At which biaxial strain in the (0001) plane does the volume per atom of Ba3Al3SiGe2 (R32) come to 29.0 Å³, within 0.1 Å³? We answer this with calculations using PET-MAD-S 1.6 in UPET. Runs are possible only at 0, +1.5, +3 and +4.5 %, and the search therefore stays within this set.

Starting at +4.5 %, we find 29.7 Å³.

So far the value is too high. We know that stretching a crystal usually gives it more volume. The next run therefore uses +3 % and returns 29.2 Å³.

The direction is right and the step too small. We run next at +1.5 %, which yields 28.7 Å³.

The target of 29.0 Å³ lies between the results for the neighbouring settings +1.5 % and +3 %, but neither result falls within the tolerance. The closest is +3 % with 29.2 Å³. A straight line between the two results reaches the target at about +2.4 %.